### Selection of crystals of three elements by minimum direct gap

Among 9 crystals of three elements, one with a minimum direct gap of 1.1 eV, within 0.1 eV, was sought. Candidates were calculated one after another with MS2, using VASP 6.6.1. Before these calculations, all structures had been relaxed with PBE. Each candidate's mean atomic mass had been known before the search and is given here.

\begin{tabular}{lrr}
\hline
candidate & structure & mean atomic mass (u) \\
\hline
Ba2As2O5 & P2\_1/c & 56.1 \\
CaCrO4 & I4\_1/amd & 26.0 \\
YNbO4 & I4\_1md & 41.0 \\
In3AsP2 & Imm2 & 80.2 \\
Zr3Si3N8 & Pm & 33.6 \\
ScAlO3 & Pnma & 24.0 \\
InBP2 & R3m & 46.9 \\
Al5As4P & R3m & 46.6 \\
CdHgS2 & P-4m2 & 94.3 \\
\hline
\end{tabular}

Among crystals of three elements, a higher mean atomic mass had mostly gone with a smaller minimum direct gap in earlier results. The choice was guided by this. The search began with ScAlO3, which gave 5.2 eV. Too high. The search moved to a higher mean atomic mass and chose In3AsP2, at 80.2 u, which gave 0.5 eV. Too low. The search moved to a lower mean atomic mass and chose Ba2As2O5, at 56.1 u, which gave 3.3 eV. After three runs, the search ended without a match. The results so far and the rule that guided the search placed the mean atomic mass of the wanted crystal between 56.1 u and 80.2 u, but none of the untried candidates fell in that range. The closest result was that of In3AsP2, at 0.5 eV.